This entry searches for the biaxial strain in the (001) plane at which the mean nearest-neighbour distance of Hf2NiCu (Amm2) is 2.6192 Å, allowing 0.0010 Å. PBEsol calculations in Quantum ESPRESSO 7.5 supply the values. Runs are possible only at the following settings: -1, -0.5, 0, +0.5 and +1 %.

First run: at 0 %, the value is 2.6122 Å. The value so far is too low. Since stretching a crystal usually moves its atoms apart, the next run moves to +0.5 %, which gives 2.6196 Å. With this result inside the tolerance, the search is complete after two runs. An interpolation between runs gives about +0.473 % for exactly 2.6192 Å.